We want to find the biaxial strain in the (001) plane at which ZrZn4As2P2 (P4/mmm) has a density of 5.27 g/cm³, allowing a tolerance of 0.01 g/cm³. The calculations use PBEsol in VASP. The calculations are restricted to the following settings: -1, 0, +1 and +2 %.

The initial setting is 0 %, and it gives 5.41 g/cm³. Because stretching a crystal usually lowers its density, a result that is too high tells us which side of the range to try next. We therefore choose +2 % and obtain 5.27 g/cm³. Since this matches the target of 5.27 g/cm³ within the tolerance, no further runs are needed.